Selecting from crystals that contain magnesium by effective electron mass

Which of 12 crystals that contain magnesium has an effective electron mass of 0.246 mₑ, within 0.040 mₑ? The effective electron mass is calculated with PBEsol in GPAW, one candidate at a time.

Listed below is the band gap for each candidate, taken from earlier calculations.

| candidate | structure | band gap (eV) |
|---|---|---|
| Mg4CI4 | I4/mmm | 0.296 |
| Mg3ZnSeS3 | Pmm2 | 2.523 |
| MgTiBi2S6 | R3 | 0.793 |
| Mg4GeBr4 | P-43m | 0.631 |
| CaMgInAgSe4 | I-4 | 1.182 |
| Sr2MgWO6 | I4/m | 3.007 |
| Mg3Zn3Se5S | P3m1 | 1.703 |
| KMgH3 | cubic perovskite | 2.388 |
| MgZn2S3 | I-4m2 | 2.384 |
| MgZn3Hg2Se6 | Cm | 0.529 |
| CsMgF3 | cubic perovskite | 6.871 |
| Mg3ZnS4 | Cmmm | 1.197 |

Earlier results for crystals that contain magnesium show that those with a larger band gap mostly have a larger effective electron mass. This guides the choice.

Starting with Sr2MgWO6 gives 1.145 mₑ.

That is too high, so a crystal with a smaller band gap is next: Mg4CI4, whose band gap is 0.296 eV. It gives 0.085 mₑ.

Drawing a straight line through the last two points suggests a band gap of roughly 0.708 eV, so Mg4GeBr4 (0.631 eV) is next. It gives 0.102 mₑ.

With the value too low, Mg3ZnS4 is tried next for its larger band gap of 1.197 eV. Result: 0.273 mₑ.

This is the crystal that was looked for. It meets 0.246 mₑ, and the search needed four runs.